Task: among 11 films that contain phosphorus, find one with an electron affinity of 4.60 eV, within 0.04 eV. Each candidate is calculated in turn with rev-vdW-DF2 in CP2K. Relaxation of the structures was done earlier, with PBE. We already have the band gap of each candidate from earlier calculations. They are listed below.

```
candidate          crystal structure    film  band gap (eV)
Ga4InAs2P3(11-20)                R3m   6.0 Å           0.50
GaP(10-10)                  wurtzite  10.1 Å           1.41
AlInAsP(11-20)                  P3m1   8.2 Å           1.44
AlBPN(11-20)                    P3m1   7.9 Å           1.76
Ga5AsP4(010)                      Cm   3.9 Å           1.81
InBP2(11-20)                     R3m   7.4 Å           0.64
Al2InP3(100)                  Cmc2_1   6.0 Å           1.34
In5As3P2(11-20)                  R3m   6.5 Å           0.58
AlIn2AsP2(010)                  Imm2  12.4 Å           1.12
SrIn2P2(11-20)              P6_3/mmc   8.3 Å           0.35
RuP4(001)                        P-1  11.7 Å           0.23
```

The rule for films that contain phosphorus is simple. A larger band gap mostly comes with a smaller electron affinity. So band gap guides the search. The calculation for Al2InP3(100) comes first. It gives an electron affinity of 4.55 eV. The value is too low. A smaller band gap should help, so we try InBP2(11-20) (0.64 eV). It gives 4.55 eV. This is too low, so we need a smaller band gap. In5As3P2(11-20) has 0.58 eV. Its result is 4.60 eV. This crystal matches the target. The search ends.